Among 13 films that contain silicon, one with an ionisation energy of 8.65 eV (tolerance 0.20 eV) is sought. Candidates are calculated one after the other with r2SCAN+rVV10 in VASP. The geometries were taken from an earlier relaxation with PBEsol. Earlier calculations provide the band gap for every candidate, as summarised below.

```
candidate        crystal structure                     film  band gap (eV)
CaMgSi(010)                      –   9 Å, Mg at the surface           0.46
Sr2Ca2SiGe(100)             Pmn2_1                    9.8 Å           0.41
SnSiO4(100)                P-42_1m                    6.7 Å           2.43
Si2GeSn(11-20)                 R3m          8.2 Å, H-capped           1.40
SiGe(110)              zinc blende          7.8 Å, H-capped           1.44
SiGeO4(010)                   Cmmm                    9.2 Å           2.57
MoSi3C4(11-20)                P3m1                    6.2 Å           0.18
SiO2(0001)                  P3_221                    9.1 Å           4.26
Si6SnC(11-20)                  R3m                    3.7 Å           0.21
SiSn(100)                     Ama2          4.2 Å, H-capped           2.12
Si7Se2O12(0001)                  –  13 Å, Se at the surface           2.90
HfSiO4(110)               I4_1/amd                   11.6 Å           5.12
SiC(10-10)               NiAs type                    5.0 Å           0.25
```

Earlier results for films that contain silicon show that those with a larger band gap mostly have a higher ionisation energy. This guides the choice of the next candidate.

Starting with Si7Se2O12(0001), we obtain an ionisation energy of 6.78 eV.

That is below the target, so we choose SiO2(0001), whose band gap of 4.26 eV is larger. It gives 8.70 eV.

Since this is within the tolerance of the target, no further crystals need to be examined.